How to set the biaxial strain in the (010) plane so that WMo3S8 (Pmm2) reaches a chosen density

At what biaxial strain in the (010) plane does WMo3S8 (Pmm2) reach a density of 5.701 g/cm³, to within 0.010 g/cm³? Calculations with rev-vdW-DF2 in VASP can settle this. For this one, runs can be done at -0.75, 0, +0.75 and +1.5 % and nowhere in between.

Starting at 0 %, the run gives 5.635 g/cm³.

At this point the result is too low. The physics helps here: stretching a crystal usually lowers its density. So -0.75 % is the sensible next step, and it returns 5.703 g/cm³.

The result is within the tolerance around the target, which ends the search after two runs.